Which strain along [110] under uniaxial stress brings the volume per atom of Au (fcc) to 17.037 Å³, give or take 0.006 Å³? The answer comes from EAM calculations in LAMMPS 22 Jul 2025. At present, the runs are limited to -2.4, -1.2, 0, +1.2 and +2.4 %.

The search opens with a run at 0 %, which gives 16.979 Å³.

The value so far is too low. Since stretching a crystal usually gives it more volume, the next run uses +2.4 %, which gives 17.034 Å³.

This is within the tolerance, so the search ends here.